Crystals with the fluorite structure that contain oxygen screened by lattice parameter a

We search 13 crystals with the fluorite structure that contain oxygen for a crystal whose lattice parameter a is 5.4604 Å to within 0.0300 Å. Each candidate is calculated separately with MACE-MPA-0, using MACE 0.3.16.

The mean atomic mass of each candidate is already known and is listed below.

```
candidate,mean atomic mass (u)
ZrO2,41.1
HfO2,70.2
BaO2,56.4
CeO2,57.4
VO2,27.6
SbO2,51.3
TiO2,26.6
CO2,14.7
PdO2,46.1
RuO2,44.4
NbO2,41.6
GeO2,34.9
SnO2,50.2
```

Among crystals with the fluorite structure that contain oxygen, a higher mean atomic mass has mostly gone with a larger lattice parameter a in earlier results. This guides which candidate to try next.

SnO2 is the first candidate. Its result is 5.0969 Å. Because the last result is too low, the next choice is CeO2, a crystal with a higher mean atomic mass (57.4 u). It gives 5.4615 Å. That is within the tolerance, so the search ends with this crystal.